**Finding the strain along [001] under uniaxial stress that gives LuF3 (ReO3 type) a chosen minimum direct gap**

The target is a minimum direct gap of 6.483 eV for LuF3 (ReO3 type). A deviation of up to 0.005 eV is acceptable. We change the strain along [001] under uniaxial stress and calculate with AM05 in Elk. Before these calculations, the structures were relaxed. The method used for that step was PBEsol. Only the following settings can be chosen for a run: -1.2, 0, +1.2 and +2.4 %.

We begin at 0 %. The first run gives 6.542 eV. The result is above the target. We do not yet know the direction to move. We try +2.4 % and get 6.591 eV.

The last step went the wrong way. So we move to the other side, to -1.2 %. It gives 6.486 eV. This result is within the tolerance. No more runs are needed.